Among 9 crystals that contain potassium, we seek one with a bulk modulus of 44 GPa within 7 GPa. The calculations use PBEsol as implemented in VASP 6.6.1, one candidate at a time.

The table gives the formation energy of the candidates, taken from earlier calculations.

| candidate | structure | formation energy (eV/atom) |
|---|---|---|
| K2Y2S3O | Pm | -2.11 |
| KTaO3 | cubic perovskite | -2.76 |
| K2SrC2O6 | R-3m | -2.08 |
| K4HF3 | Pm-3m | -2.09 |
| K7NaS4 | P-43m | -1.06 |
| KF | rock salt | -2.73 |
| RbKPtCl6 | F-43m | -1.29 |
| K2TaNbO6 | P4/mmm | -2.70 |
| K3LaY2Te6 | C2/m | -1.41 |

Earlier results for crystals that contain potassium show that a higher formation energy mostly goes with a lower bulk modulus. This trend guides the choice of candidates.

KTaO3 is calculated first. The result is 204 GPa.

The result is too high. We therefore pick a crystal with a higher formation energy: K3LaY2Te6, at -1.41 eV/atom. It gives 29 GPa.

The result is too low. We therefore pick a crystal with a lower formation energy: K2SrC2O6, at -2.08 eV/atom. It gives 47 GPa.

The target, 44 GPa, is thus met by this crystal. In total the search took three runs.